**Search among crystals that contain antimony for a target minimum direct gap**

The task is to find which of 9 crystals that contain antimony has a minimum direct gap of 1.871 eV, within 0.070 eV. The minimum direct gap is calculated for one candidate at a time with PBE0@PBE in GPAW. The calculations were performed on structures previously relaxed with r2SCAN.

Known values of the mean atomic mass for all candidates are given in the following table.

```json
[
  {"candidate": "Na3Sb (P6_3/mmc)", "mean atomic mass (u)": 47.68},
  {"candidate": "Al4GaSb5 (Imm2)", "mean atomic mass (u)": 78.65},
  {"candidate": "B2SbP (R3m)", "mean atomic mass (u)": 43.59},
  {"candidate": "Li2TlSb (Heusler)", "mean atomic mass (u)": 85.00},
  {"candidate": "AlIn2Sb3 (Imm2)", "mean atomic mass (u)": 103.65},
  {"candidate": "B2SbAs (R3m)", "mean atomic mass (u)": 54.58},
  {"candidate": "Li3Sb (Fm-3m)", "mean atomic mass (u)": 35.65},
  {"candidate": "KSbS2 (C2/c)", "mean atomic mass (u)": 56.24},
  {"candidate": "B3SbAs2 (Imm2)", "mean atomic mass (u)": 50.67}
]
```

The selection uses a trend from earlier results for crystals that contain antimony: where the mean atomic mass is higher, the minimum direct gap is mostly smaller.

Starting with B2SbAs, the result is 2.722 eV. Too high. Moving to a higher mean atomic mass, the next run is Li2TlSb (mean atomic mass 85.00 u), with a result of 0.962 eV. Fitting a straight line to the last two points, the target corresponds to a mean atomic mass near 69.29 u. Al4GaSb5, at 78.65 u, is the nearest candidate left and yields 2.297 eV. Search status: closed, no match. Expected mean atomic mass of the wanted crystal: 78.65 u to 85.00 u, as inferred from the completed runs and the search rule. Untried candidates in this interval: none. Closest result: Al4GaSb5, with 2.297 eV.